**Selection of a crystal with a given formation energy from crystals that contain beryllium**

This search determines which of 15 crystals that contain beryllium reaches a formation energy of −0.948 eV/atom within 0.030 eV/atom. The formation energy is obtained with PBEsol in VASP, for one candidate per run.

The following table gives the mean atomic mass of every candidate, which is available in advance.

```
candidate       structure  mean atomic mass (u)
BeAu            CsCl type                 103.0
Be3Cd3TeS5           P3m1                  54.3
VBeFe2            Heusler                  42.9
CaBe2P2             P-3m1                  24.0
MgBe2B2O6            Pnnm                  14.5
BeSiAs2               R3m                  46.7
BeAg2SnSe4          I-42m                  82.4
Zn3Be2Se2S3           R3m                  46.8
BeTe          zinc blende                  68.3
LiBeP              P4/nmm                  15.6
Zn2Be3Cd2Se7          R3m                  66.8
LiBeN              P2_1/c                  10.0
Be2Cd2TeSe3          P3m1                  75.9
Be7HgTe8               Pm                  80.3
Be3Ni              I4/mmm                  21.4
```

Earlier results for crystals that contain beryllium show that those with a higher mean atomic mass mostly have a higher formation energy. This guides the choice of candidates.

For BeTe, the first crystal calculated, the formation energy comes out as −0.348 eV/atom. Above target. Selecting a lower mean atomic mass: VBeFe2, mean atomic mass 42.9 u, result −0.288 eV/atom. VBeFe2 moves the result in the wrong direction. The rule based on mean atomic mass does not hold in this case, and the search is continued. To lower the result, LiBeN is chosen, whose mean atomic mass is lower (10.0 u). Its value is −0.947 eV/atom. The search is complete: the crystal sought has been identified after three runs.